Using VASP 6.6.1 with r2SCAN+rVV10, several runs were made to find the pressure at which LiO (P6_3/mmc) has a change in volume per atom of -3.5 %, allowing a difference of 0.3 %. Calculations can only be carried out at the following settings: 1.5, 3, 4.5 and 6 GPa.

The search starts at 1.5 GPa, where the result is -1.5 %. Since the first result was too high and it came from the setting at the very end of the range, the search had to move in the only direction left. This led to 3 GPa, which gave -3.0 %. The change went the right way without reaching the target. Going further, to 4.5 GPa, gives -4.3 %. No setting gives a result within the tolerance. The settings 3 GPa and 4.5 GPa are next to each other, and the target of -3.5 % falls between their results. Of the two, 3 GPa comes closest with -3.0 %, and a linear interpolation places the target at roughly 3.6 GPa.